From a set of 10 crystals that contain scandium, a crystal with a Young's modulus of 59.3 GPa, within 10.0 GPa, is to be found by successive LDA calculations with CP2K 2026.2. Values of the mean nearest-neighbour distance from earlier calculations are given below for all candidates.

| candidate | mean nearest-neighbour distance (Å) |
|---|---|
| ScI3 (P-31m) | 2.84 |
| Sc2AlN3 (I-4m2) | 1.99 |
| YSc2N3 (Immm) | 2.24 |
| Sc3PbB (Pm-3m) | 2.47 |
| KScTe2 (R-3m) | 3.02 |
| Sc3AlN4 (P-43m) | 1.98 |
| ScBi (rock salt) | 2.94 |
| YSc2GaN4 (I4/mmm) | 2.16 |
| ScGaIn2O6 (R3) | 2.02 |
| ScSe (rock salt) | 2.67 |

Earlier results for crystals that contain scandium show that a larger mean nearest-neighbour distance mostly goes with a lower Young's modulus, and this trend is used to guide the choice of candidates.

For ScBi, chosen as the starting candidate, the Young's modulus is found to be 94.2 GPa. The value exceeds the target, so a candidate with a larger mean nearest-neighbour distance is chosen. For KScTe2 (3.02 Å), 56.8 GPa is obtained. With this value, the target of 59.3 GPa is reached, and this crystal was taken as the answer after two runs.